## Screening of crystals that contain aluminium for a given effective electron mass

We sought the crystal among 11 crystals that contain aluminium whose effective electron mass is 0.333 mₑ, within 0.007 mₑ. The effective electron mass was calculated for one candidate at a time with GLLB-SC in GPAW. The calculations used structures that had previously been relaxed with PBEsol.

The following table reports, for each candidate, the band gap obtained in earlier calculations.

| candidate | structure | band gap (eV) |
|---|---|---|
| Al3GaSb3As | Cm | 1.1 |
| Al3InN4 | C2/m | 3.4 |
| Al2GaInN4 | P-42m | 3.3 |
| Ga3AlN4 | I-42m | 3.8 |
| AlGaIn2O6 | R3 | 4.3 |
| LiAlTe2 | I-42d | 3.9 |
| ScAlN2 | P4/mmm | 2.3 |
| AlB2BiO6 | C2 | 7.1 |
| AlGa5N6 | P3m1 | 3.6 |
| GaAlN2 | Cm | 4.7 |
| ScAlN2 | P3m1 | 5.6 |

Among crystals that contain aluminium, a larger band gap mostly goes with a larger effective electron mass, according to earlier results. We use this to guide the search.

The first candidate was AlGa5N6, with an effective electron mass of 0.217 mₑ.

The value was too low. The next candidate, AlGaIn2O6, has a larger band gap of 4.3 eV, and it gave 0.293 mₑ.

Drawing a straight line through the last two results gives a band gap of about 4.7 eV for the target. We chose GaAlN2, at 4.7 eV, and obtained 0.270 mₑ.

With GaAlN2, the result moved away from the target. This shows that the band gap is not the whole story. Since the value was below the target, we chose a crystal with a larger band gap. The choice was ScAlN2 (P3m1), at 5.6 eV, which gave 0.333 mₑ.

It is therefore the crystal that was looked for. The search required four runs.